To find out which biaxial strain in the (001) plane brought the mean nearest-neighbour distance of Sn2SeS (Pmm2) to 2.8484 Å (within 0.0020 Å), I did a series of calculations in VASP with PBE+rVV10L. Only the settings -2, -1, 0, +1 and +2 % were available for runs, so I could not check anything in between.

At -1 %, the first result was 2.8632 Å.

The result so far was too high, and stretching a crystal usually moves its atoms apart. That pointed to -2 % as the next setting, which gave 2.8479 Å.

With that run inside the tolerance, the search was complete after two runs.